Going through crystals that contain lithium to match a maximum zone-centre phonon frequency without LO shift

The goal is to find, among 11 crystals that contain lithium, one with a maximum zone-centre phonon frequency without LO shift of 221.86 cm⁻¹ to within 20.00 cm⁻¹. We compute the maximum zone-centre phonon frequency without LO shift candidate by candidate, using LDA in Quantum ESPRESSO. So we start from what earlier calculations give for the volume per atom of each candidate:

```
candidate	structure	volume per atom (Å³)
LiBr2F	P4/mmm	20.1
LiCu2Si	Heusler	11.0
Li2AgPd	Heusler	12.9
Li2HfO3	C2/m	10.2
Li2CdPd	Heusler	13.7
LiIn	CsCl type	17.6
Li3N	P6_3/mmc	8.0
Li2AuPd	Heusler	12.6
LiBr	rock salt	18.7
Li3ClO	Pm-3m	10.7
LiSbTe2	R-3m	26.5
```

Going by earlier results for crystals that contain lithium, those whose volume per atom is larger mostly have a maximum zone-centre phonon frequency without LO shift that is lower. That steers the next pick.

The search opens with Li2AuPd, with a maximum zone-centre phonon frequency without LO shift of 454.94 cm⁻¹. That is too high, so a crystal with a larger volume per atom comes next: LiBr2F, with a volume per atom of 20.1 Å³. It gives 280.02 cm⁻¹. The result exceeds the target, and the search turns to a larger volume per atom. The choice is LiSbTe2, at 26.5 Å³, which yields 223.49 cm⁻¹. Here we have it: this crystal is the one we wanted.